Tuning Fe2CoNiB2 (Pma2) to a wanted mean nearest-neighbour distance by varying the biaxial strain in the (001) plane

To find the biaxial strain in the (001) plane that brings the mean nearest-neighbour distance of Fe2CoNiB2 (Pma2) to 2.1169 Å (within 0.0004 Å), I ran a series of PBEsol calculations with VASP. The choice is limited to 0, +0.5, +1 and +1.5 %, so any answer has to be one of those.

I started at 0 %, which gives 2.1081 Å. At this point the result is too low. The physics helps here: stretching a crystal usually moves its atoms apart. So +1 % is the sensible next step, and it returns 2.1146 Å. Drawing a straight line through the last two points puts the target near +1.35 %. The closest setting I can use is +1.5 %, and it gives 2.1166 Å. The result is within the tolerance around the target, which ends the search after three runs.

The table below lists every run from above in the order it was carried out.

```
strain (%)	mean nearest-neighbour distance (Å)
0	2.1081
1	2.1146
1.5	2.1166
```